### Search of crystals that contain sulfur for a crystal of given density

Question: which of 11 crystals that contain sulfur reaches a density of 4.682 g/cm³, within 0.100 g/cm³? I compute candidates one by one using r2SCAN in VASP 6.6.1.

Known values of the mean atomic mass for the candidates:

| candidate | mean atomic mass (u) |
|---|---|
| Ba4Ti3SnS12 (I4mm) | 59.8 |
| NaMoSO (R3m) | 41.7 |
| CsRbPt3S4 (Cmcm) | 103.5 |
| VS (WC type) | 41.5 |
| Mg2SeS (C2/c) | 39.9 |
| La2ScAlS6 (P4/mmm) | 54.2 |
| Ba2GeSe2S2 (P2_1/m) | 81.3 |
| NaHSO4 (P2_1/c) | 17.2 |
| VPdTe2S2 (P2/m) | 79.4 |
| ZrSnSe2S2 (Cm) | 72.0 |
| Mn5HgSe2S4 (P3m1) | 63.5 |

Within crystals that contain sulfur, earlier results link a higher mean atomic mass to a higher density in most cases. I let this steer the search.

The search begins with Mn5HgSe2S4, with a density of 4.364 g/cm³. Below the target, so the next candidate should have a higher mean atomic mass. ZrSnSe2S2, at 72.0 u, gives 4.670 g/cm³. This crystal fits the requirement. Search complete.